### Search among crystals that contain copper for a target formation energy

Among 11 crystals that contain copper, one with a formation energy of -0.667 eV/atom, within 0.070 eV/atom, was sought. Candidates were calculated one after another with r2SCAN in GPAW. The candidates and their known mean atomic masses are listed below.

| candidate | mean atomic mass (u) |
|---|---|
| ZnBeGaCuS4 (I-4) | 42 |
| Ba2LaVCu2O8 (P4/mmm) | 51 |
| CuAg2Au3Sn2 (Pn-3m) | 138 |
| Cu2Pt (I4/mmm) | 107 |
| AlCuPd2 (Heusler) | 76 |
| ZnCuSe2 (R3m) | 72 |
| CuSn2O3 (Cmm2) | 58 |
| In4Cu2AsPSe4 (C222) | 84 |
| CoCuRhIr (P3m1) | 104 |
| Sr2CuSO2 (Immm) | 50 |
| Cu2HgGeS4 (Ama2) | 66 |

For crystals that contain copper, earlier results indicated that the formation energy was mostly higher when the mean atomic mass was higher. Candidates were picked on that basis.

1. First, ZnBeGaCuS4 was calculated. Its formation energy came out as -0.914 eV/atom.
2. Since the value fell short of the target, Ba2LaVCu2O8 was chosen for its higher mean atomic mass of 51 u. Its result was -2.425 eV/atom.
3. Against expectation, Ba2LaVCu2O8 moved the result away from the target, showing that the mean atomic mass did not account for everything. The search continued. Since the value fell short of the target, Cu2Pt was chosen for its higher mean atomic mass of 107 u. Its result was -0.129 eV/atom.
4. Since the value exceeded the target, In4Cu2AsPSe4 was chosen for its lower mean atomic mass of 84 u. Its result was -0.499 eV/atom.
5. Too high. A lower mean atomic mass was sought, and AlCuPd2, at 76 u, gave -0.627 eV/atom.

With this result inside the tolerance, the crystal was identified and no further candidates were examined. The search used five runs.